At which biaxial strain in the (001) plane does the minimum direct gap of GeO2 (rutile) come to 1.014 eV, within 0.020 eV? We determine this with PBE in CP2K. Calculations are possible at -3.6, -2.4, -1.2 and 0 % and at no intermediate or further settings.

Our first run uses -1.2 % and returns 0.914 eV. To find the direction from a value that is too low, we add a run at -3.6 %, which yields 1.148 eV.

From a linear estimate through the last two runs, the target lies at about -2.2 %. The closest setting we can use is -2.4 %, which gives 1.020 eV. This is close enough to the target of 1.014 eV, which ends the search after three runs.